## Selecting from crystals of space group I4/mmm that contain selenium by density

Which of 9 crystals of space group I4/mmm that contain selenium has a density of 5.65 g/cm³, within 0.10 g/cm³? We compute the density one candidate at a time with PBE in the unnamed plane-wave code. The known mean atomic mass of each candidate:

```
candidate  mean atomic mass (u)
Ca2Se                     53.04
SbSe3                     89.67
Mg7Se                     31.14
CdSe4                     85.66
Sn3PbSe4                 109.90
Be2Se                     32.33
Sc4GeSe                   55.24
Ge2SnSe3                  83.48
Mg2Se                     42.53
```

The choice is guided by earlier results for crystals of space group I4/mmm that contain selenium: where the mean atomic mass is higher, the density is mostly higher. For Mg7Se, the first candidate, the result is 2.27 g/cm³. Below the target, hence SbSe3 next, whose mean atomic mass of 89.67 u is higher. Result: 5.71 g/cm³. That is within tolerance. This crystal is the one looked for, and the search ends.